**Searching crystals that contain germanium for a target maximum zone-centre phonon frequency without LO shift**

The target is a maximum zone-centre phonon frequency without LO shift of 216.08 cm⁻¹, with a tolerance of 20.00 cm⁻¹. There are 12 crystals that contain germanium to choose from. Each maximum zone-centre phonon frequency without LO shift comes from a PET-OMat-S+D3(BJ) calculation in UPET.

The table below lists the mean nearest-neighbour distance of each candidate. These values come from earlier calculations.

```
candidate       structure  mean nearest-neighbour distance (Å)
GeSn4Se5S5           P3m1                               2.6206
SiGeSnN4               Pm                               1.8316
MgCu2GeTe4          I-42m                               2.5908
MgGeAs2            Pna2_1                               2.4723
Cu2HgGeTe4          I-42m                               2.5966
Rb3LiGe4             Pnma                               2.9454
Ga3TlGe4Te4            Cm                               2.5541
GeSnSeS3             P3m1                               2.5341
ZrPtGe       half-Heusler                               2.6610
GeSnO4               Cmmm                               1.9411
GeSnAs2               R3m                               2.6018
Si6GeSn5             P3m1                               2.4847
```

Candidates are chosen with one trend in mind. In earlier results for crystals that contain germanium, those with a larger mean nearest-neighbour distance mostly show a lower maximum zone-centre phonon frequency without LO shift.

First, Si6GeSn5 is calculated. It gives 431.76 cm⁻¹.

The value exceeds the target. The search moves to a larger mean nearest-neighbour distance. ZrPtGe has 2.6610 Å and gives 212.35 cm⁻¹.

This crystal is the one that was searched for.